### Finding the biaxial strain in the (001) plane that gives NaMgAs (P4/nmm) a chosen density

Our task is to find the biaxial strain in the (001) plane at which NaMgAs (P4/nmm) has a density of 3.021 g/cm³, within 0.005 g/cm³. Calculations with optB86b-vdW, run in VASP, will answer it. Only the settings -2.25, -1.5, -0.75 and 0 % are open to calculation, and no values in between can be tried.

At 0 %, the starting point, the result is 2.959 g/cm³. So far the value is too low. Physics gives a clear hint here: stretching a crystal usually lowers its density. Following that hint, we move to −0.75 % and obtain 2.991 g/cm³.

By a straight-line estimate from the two latest runs, we need about −1.45 %. The closest setting is −1.5 %, which gives 3.024 g/cm³. This result lies within the tolerance, which completes the search.